We searched 8 crystals of space group P3m1 for a formation energy of -1.27 eV/atom (within 0.06 eV/atom). The formation energy of each candidate was computed in turn with PBE in SIESTA. For guidance we list the known mean atomic mass of each candidate:

| candidate | mean atomic mass (u) |
|---|---|
| YScInN3 | 48 |
| HfTaNbC3 | 81 |
| Ga4In4Sb3As5 | 92 |
| Mg2Cd2HgTe5 | 111 |
| YScAlN3 | 34 |
| TaGeC2 | 69 |
| AgIrRuMo | 124 |
| YScGaN3 | 41 |

For crystals of space group P3m1, earlier results indicate that the formation energy is mostly higher where the mean atomic mass is higher. We rely on this when choosing candidates. We begin with TaGeC2, whose formation energy comes out at 0.23 eV/atom. Being above the target, this calls for a candidate with a lower mean atomic mass. YScAlN3, at 34 u, gives -1.68 eV/atom. Drawing a straight line through the last two points, we expect the target at a mean atomic mass of roughly 42 u. YScGaN3, at 41 u, is the nearest of those remaining and gives -1.34 eV/atom. A linear estimate from the two latest results points to a mean atomic mass around 42 u, and YScInN3 (48 u) is the nearest candidate still left. It gives -1.28 eV/atom. That result lies within the tolerance, which makes this crystal the one sought. The search took four runs in total.